# Biaxial strain in the (001) plane as a means of setting the in-plane stress of Ga5InN6 (Cm)

The question addressed here is what biaxial strain in the (001) plane gives Ga5InN6 (Cm) an in-plane stress of -1.84 GPa, within 0.30 GPa. It is answered by a sequence of PBEsol calculations in VASP. Calculations are available only at the following settings: -1, -0.5, +0.5 and +1 %.

At -1 %, the initial calculation yields -3.22 GPa.

So far the result is too low. It is known that more stretching needs more tensile stress. The search therefore moves to -0.5 %, which yields -1.67 GPa. The result is within the tolerance, so no further run is needed. In total, two runs were made.